Searching crystals of space group Fm-3m for a crystal with a target band gap

I wanted to find which of 10 crystals of space group Fm-3m has a band gap of 2.24 eV, within 0.09 eV, calculating the band gap for one candidate at a time with r2SCAN in GPAW 26.7.0. I start from the formation energy of the candidates, which earlier calculations have already determined. The values are listed below.

| candidate | formation energy (eV/atom) |
|---|---|
| K2ScAuCl6 | -1.8640 |
| Rb2NbVO6 | -2.4104 |
| KW3 | 1.8106 |
| K2NiF6 | -2.4726 |
| Na3Au | -0.1797 |
| SrCaTi2O6 | -3.3955 |
| Cd6Mo | 0.1223 |
| Cs2AgSbI6 | -1.1102 |
| Cs2SeBrF6 | -2.0415 |
| Cs2WCl6 | -1.6175 |

Among crystals of space group Fm-3m, earlier results indicate that a higher formation energy usually comes with a smaller band gap. This tells me which candidate to try.

I began with Cs2AgSbI6, whose band gap I calculated as 0.60 eV. To bring the value up, I picked SrCaTi2O6, with a lower formation energy (-3.3955 eV/atom), and got 2.31 eV. This is the crystal the search was meant to find, and no further candidates need checking.